The aim is the biaxial strain in the (001) plane at which Si2Ge2SnC (I-4m2) has a volume per atom of 19.240 Å³ (tolerance 0.030 Å³). Runs were done with r2SCAN in the unnamed plane-wave code. Only -1.6, -0.8, 0, +0.8 and +1.6 % can be run, and nothing in between.

A first run at 0 % yields 19.075 Å³. The last value is too low, and stretching a crystal usually gives it more volume. The next setting is therefore +1.6 %, with a result of 19.438 Å³.

A straight-line estimate through the last two runs gives about +0.73 %. Running the nearest setting, +0.8 %, yields 19.257 Å³. That is close enough to 19.240 Å³ to be within the tolerance, so no further runs are needed.